Goal: a refractive index of 1.778, within 0.050, among 9 crystals of space group Pnma. One candidate per run, calculated with PBE+D3(BJ) in VASP.

From earlier calculations, the candidates have the following values of minimum direct gap:

| candidate | minimum direct gap (eV) |
|---|---|
| HgO | 1.5 |
| BaCl2 | 5.0 |
| BaI2 | 3.3 |
| SbSBr | 1.8 |
| BiSCl | 1.9 |
| BiSI | 1.8 |
| BiSBr | 2.0 |
| AlHO2 | 5.9 |
| SbOF | 3.5 |

Within crystals of space group Pnma, candidates with a larger minimum direct gap have mostly shown a lower refractive index in earlier results, which directs the selection. The first candidate is SbOF, with a refractive index of 2.044. To lower the result, BaCl2 is tried, with a larger minimum direct gap of 5.0 eV. It gives 1.808. This crystal is the one sought, and the search ends.